At which strain along [110] under uniaxial stress does the density of HfN (rock salt) reach 13.92 g/cm³, within 0.01 g/cm³? We answer this with PBEsol calculations in GPAW 26.7.0. Only the settings -0.8, 0, +0.8 and +1.6 % are available for runs.

The first run, at 0 %, gives 13.97 g/cm³. The value so far is too high. Since stretching a crystal usually lowers its density, the search moves to +0.8 %, which gives 13.92 g/cm³. The result matches the target of 13.92 g/cm³ within the tolerance, and the search stops after two runs.